# Screening of crystals that contain magnesium by effective hole mass

Among 8 crystals that contain magnesium, a crystal with an effective hole mass within 0.06 mₑ of 1.20 mₑ is sought. Each candidate is calculated in turn with PBEsol, using VASP 6.6.1.

Values of the minimum direct gap for all candidates were available from earlier calculations and are collected below.

| candidate | structure | minimum direct gap (eV) |
|---|---|---|
| MgSe2O5 | C2/c | 3.480 |
| Mg3As2 | Pn-3m | 0.715 |
| MgSnN2 | I-42d | 1.032 |
| LaLuMgS4 | I4mm | 1.980 |
| Mg4Zn3O7 | R3m | 2.293 |
| MgZn4CdO6 | P3m1 | 0.298 |
| Mg2TiO4 | I-42d | 4.295 |
| CaMgO2 | R-3m | 4.332 |

Since earlier results for crystals that contain magnesium mostly pair a larger minimum direct gap with a larger effective hole mass, the candidates are chosen accordingly.

Starting with Mg3As2, the result is 0.49 mₑ. Being below the target, this calls for a larger minimum direct gap. LaLuMgS4, at 1.980 eV, gives 0.73 mₑ. This is too low, so a crystal with a larger minimum direct gap is next: MgSe2O5, with a minimum direct gap of 3.480 eV. It gives 1.91 mₑ. From a straight line through the two latest results, the target corresponds to a minimum direct gap of roughly 2.577 eV. Among the remaining crystals, Mg4Zn3O7 (2.293 eV) is closest. Its result is 1.21 mₑ. This crystal satisfies the tolerance and is the one looked for, and the search concludes after four runs.